The biaxial strain in the (0001) plane giving ZnSiN2 (R3m) a Young's modulus of 254 GPa (within 1 GPa) is sought. Each run uses PBEsol in Quantum ESPRESSO. Runs are available only at -4.5, -3, -1.5 and 0 %.

The first calculation, at 0 %, gives 239 GPa.

Result of the first run is below the target. That run already sat at the limit of the range, so the search can only move one way. -3 % gives 254 GPa.

This is within the tolerance around the target of 254 GPa, so the search ends here after two runs.